For PbSe (single layer), the aim is an ionisation energy of 4.627 eV within 0.030 eV. The biaxial strain in its plane is varied, and each setting is calculated with LAK in VASP. These calculations start from structures that had previously been relaxed with PBEsol. The calculations are restricted to the following settings: 0, +1.2, +2.4 and +4.8 %.

The first run, at 0 %, gives 4.497 eV. The starting setting was at one end of the range, and the value it produced is too low. This leaves only settings on one side to try. We therefore continue with +2.4 %, which yields 4.783 eV. Based on a linear estimate through the last two runs, the target should lie at about +1.1 %. At +1.2 %, the nearest available setting, the result is 4.646 eV. The search is therefore complete after three runs.